**Tuning the mean nearest-neighbour distance of AgBr (zinc blende) through the share of Br replaced by Cl**

Which share of Br replaced by Cl brings the mean nearest-neighbour distance of AgBr (zinc blende) to 2.62 Å, give or take 0.01 Å? The answer comes from r2SCAN+D3(BJ) calculations in the unnamed code. Results are available for 0, 25, 75 and 100 %, and nowhere in between.

Starting at 75 % gives a value of 2.59 Å.

Too low so far. A single point cannot tell which way the value moves, so another run is made at 25 %, giving 2.62 Å. With the target of 2.62 Å met within the tolerance, the search ends.